Aim: find which of 10 crystals that contain niobium has a density of states near the Fermi level of 0.357 states/eV per atom, within 0.010 states/eV per atom. The density of states near the Fermi level is calculated with LDA in VASP 6.6.1, one candidate at a time. Earlier calculations give the mean nearest-neighbour distance of each candidate. The table lists them.

| candidate | structure | mean nearest-neighbour distance (Å) |
|---|---|---|
| TiNbSi4 | Amm2 | 2.4888 |
| TiNbSi4 | F222 | 2.5241 |
| Zr2NbRu3Si3 | Amm2 | 2.5266 |
| NbAl6Mo | C2/m | 2.6581 |
| TiNbPb2O6 | P4/mmm | 2.1137 |
| HfNbPb2O6 | P4/mmm | 2.1784 |
| Ti2NbC2N | I4mm | 2.1011 |
| NbAs2 | I4/mmm | 2.7362 |
| NbAlMoC | P-6m2 | 2.2858 |
| NbVS4 | P-6m2 | 2.3910 |

Among crystals that contain niobium, a larger mean nearest-neighbour distance mostly goes with a higher density of states near the Fermi level, according to earlier results. We use this to choose the next candidate. Start with TiNbPb2O6. The run gives 0.229 states/eV per atom. Below the target. Next candidate: NbAlMoC, with a larger mean nearest-neighbour distance of 2.2858 Å. Result: 0.413 states/eV per atom. A straight line through the last two results puts the target at a mean nearest-neighbour distance of about 2.2334 Å. Of the candidates left, HfNbPb2O6 comes nearest with 2.1784 Å, and it gives 0.353 states/eV per atom. It matches 0.357 states/eV per atom within the tolerance. The search ends with this crystal.